Matching a required formation energy within a set of crystals of 5 elements

The aim is to identify, among 10 crystals of 5 elements, a crystal whose formation energy is −0.820 eV/atom to within 0.040 eV/atom. Candidates are calculated one after another with LDA using CP2K. Each candidate's volume per atom has already been calculated. The values are given in the table below.

```
candidate               volume per atom (Å³)
ZrSi2GeN4O2 (P1)                        13.2
Cd2Ag2AsPO8 (Amm2)                      12.5
Y4Mg2Ni2CuAg (Amm2)                     20.0
YAl2Ga2InSb6 (Cm)                       30.6
TiSn3TeSe3S4 (R3m)                      24.0
YAl2Ga2InAs6 (Cm)                       24.6
TiSn3Te2Se2S4 (Cm)                      25.0
Sn4Pb4Te3SeS4 (I4/mmm)                  27.1
MgZn2CdSe3S (Cm)                        23.4
YAl2Ga2InP6 (Cm)                        22.1
```

The search draws on a tendency seen in earlier results for crystals of 5 elements, where those with a larger volume per atom mostly also have a higher formation energy. For Sn4Pb4Te3SeS4, the first crystal calculated, the formation energy is −0.379 eV/atom. As the result exceeds the target, the next candidate should have a smaller volume per atom. MgZn2CdSe3S, with 23.4 Å³, yields −0.808 eV/atom. The result is close enough to −0.820 eV/atom, so this is the crystal that was looked for. The search took two runs.